Value of biaxial strain in the (0001) plane giving a required band gap for WMo3Se4S4 (P3m1)

Which biaxial strain in the (0001) plane gives WMo3Se4S4 (P3m1) a band gap of 0.462 eV, within 0.005 eV? This is determined with PBE+D3(BJ) in GPAW. Calculations can be run at -2.4, -1.2, 0, +1.2 and +2.4 % only.

The first run, at 0 %, gives 0.431 eV.

Too low, with no direction known from one run. A second run at +2.4 % yields 0.288 eV.

The result moved away from the target, so -2.4 %, on the other side, is next: 0.472 eV.

The target lies between the results at -2.4 % and 0 %, so -1.2 % is next. It gives 0.449 eV.

The search ends without a match. The results for -2.4 % and -1.2 %, which are neighbours, bracket 0.462 eV, yet both fall outside the tolerance. The closest is -2.4 % at 0.472 eV, and linear interpolation puts the target near -1.9 %.